**Determination of the strain along [100] under uniaxial stress at which VNiPt (Imm2) attains a target density of states near the Fermi level**

The aim was to find the strain along [100] under uniaxial stress for which the density of states near the Fermi level of VNiPt (Imm2) equals 0.763 states/eV per atom to within 0.004 states/eV per atom. To this end, PBEsol calculations were run with GPAW. Calculations can be performed only at the following settings: -2, -1, 0, +1 and +2 %.

The first run, at 0 %, gave 0.790 states/eV per atom.
With the value above the target and only one run available, a second point was required. At -2 %, 0.743 states/eV per atom was obtained.
A straight line through the last two runs reaches the target at about -1.1 %. The nearest available setting, -1 %, was used next and gave 0.765 states/eV per atom.
The tolerance is met, and the search is concluded with three runs in total.

In the table below, each run described above is given in the order of execution.

| strain (%) | DOS within 0.2 eV of the Fermi level (states/eV per atom) |
|---|---|
| 0 | 0.790 |
| -2 | 0.743 |
| -1 | 0.765 |